### How the pressure sets the volume per atom of CoNi2Si6 (Immm)

Using PBEsol in VASP, we will search for the pressure at which the volume per atom of CoNi2Si6 (Immm) comes to 12.729 Å³, allowing a deviation of 0.030 Å³. Before you choose, check which settings are available. The calculations exist only for 0, 2.5, 5 and 10 GPa.

At 10 GPa, the first run comes out at 12.091 Å³. So far the value is too low. Since pressure lowers the volume per atom, the next setting should lie on the side this points to, so we try 5 GPa. It gives 12.381 Å³.

A straight line through the last two runs reaches the target at about -1.0 GPa. The nearest available setting is 0 GPa, which gives 12.711 Å³. We are now within the tolerance, which ends the search after three runs.